From 10 crystals of space group Cmmm, a crystal is to be identified whose net spin moment per atom is 0.36 μB, within 0.04 μB. The net spin moment per atom is obtained one candidate at a time from vdW-DF-C09 calculations in SIESTA. The crystal structures had been relaxed with PBEsol before these calculations.

Earlier calculations give the following values of density of states near the Fermi level for the candidates.

\begin{tabular}{lr}
\hline
candidate & DOS within 0.2 eV of the Fermi level (states/eV per atom) \\
\hline
VSnO4 & 0.32 \\
MnNi5Pt2 & 1.42 \\
Co2NiPt & 1.12 \\
MnFe2Ni5 & 0.94 \\
CoAg3 & 0.84 \\
Fe7Ni & 1.00 \\
CoRh3 & 1.77 \\
CoCu3 & 0.71 \\
TaCrO4 & 0.13 \\
MnCo2Ni5 & 1.23 \\
\hline
\end{tabular}

Among crystals of space group Cmmm, a higher density of states near the Fermi level has in earlier results mostly gone with a larger net spin moment per atom, and the search is guided accordingly.

The first candidate is CoAg3, whose net spin moment per atom comes out as 0.41 μB.

The result lies above the target. The next choice is therefore CoCu3, whose density of states near the Fermi level of 0.71 states/eV per atom is lower. Its result is 0.36 μB.

The search is thus complete: this crystal meets the requirement within the tolerance.